At which biaxial strain in the (001) plane does the volume per atom of Al7GaAs8 (P-4m2) reach 23.355 Å³, within 0.030 Å³? To answer this I ran calculations with r2SCAN in the unnamed code. As it stands, we can compute results at 0, +1, +2 and +3 % and at no other settings.

A first run at 0 % gave a value of 22.870 Å³. With the result too low, I relied on the fact that stretching a crystal usually gives it more volume. That points towards +2 %, which gave 23.336 Å³. As this is within the tolerance, no further runs were needed. The search took two runs in total.